The biaxial strain in the (0001) plane at which the in-plane stress of Na3LiS4 (P-3m1) comes to 1.8 GPa, within 0.2 GPa, is sought. Calculations were performed with PBEsol in GPAW 26.7.0. No settings other than -2.4, -1.2, +1.2 and +2.4 % were considered in the calculations.

The value obtained in the first run, at +1.2 %, is 1.0 GPa. The next run used +2.4 %, which gave 1.8 GPa. This setting was chosen on the side indicated by physics, since more stretching needs more tensile stress and the preceding value was too low. This value lies within the tolerance, so the search was concluded after two runs.